Among 13 crystals that contain tungsten, one with a density of states near the Fermi level of 0.231 states/eV per atom is sought, within 0.030 states/eV per atom. The candidates are calculated one by one with LDA (VWN) in FLEUR. Geometries were taken from an r2SCAN relaxation done beforehand. The mean atomic masses of all candidates are known in advance. They are shown below.

| candidate | structure | mean atomic mass (u) |
|---|---|---|
| W5Mo4 | P-3m1 | 144.8 |
| RuWO4 | Cmmm | 58.2 |
| Hf2VWC4 | C2/m | 80.0 |
| Zr2TaAlW4 | P4/mmm | 140.7 |
| Hf2TaWC4 | C2/m | 96.2 |
| GaWP | C2 | 94.8 |
| Ti4W5 | P-3m1 | 123.4 |
| W4MoN5 | Cm | 90.1 |
| WMo3N4 | P-3m1 | 66.0 |
| Hf2NbWC4 | C2/m | 85.2 |
| Zr2WMoN4 | Cm | 64.8 |
| TaAgW3 | Cm | 168.1 |
| TiAl6W | C2/m | 49.2 |

Earlier results for crystals that contain tungsten show a trend. Those with a higher mean atomic mass mostly have a higher density of states near the Fermi level. This trend guides the choice of candidates.

The first candidate is GaWP. Its density of states near the Fermi level comes out as 0.291 states/eV per atom.

The value is too high. The next crystal, W4MoN5, has a lower mean atomic mass of 90.1 u. The result is 0.528 states/eV per atom.

The result for W4MoN5 moved away from the target, against the rule of thumb. So the mean atomic mass is not all that counts. The search goes on. To bring the value down, a crystal with a lower mean atomic mass is needed. RuWO4, with 58.2 u, gives 0.488 states/eV per atom.

The value exceeds the target. The search moves to a lower mean atomic mass. TiAl6W has 49.2 u and gives 0.240 states/eV per atom.

This crystal meets the target. No further candidates were checked.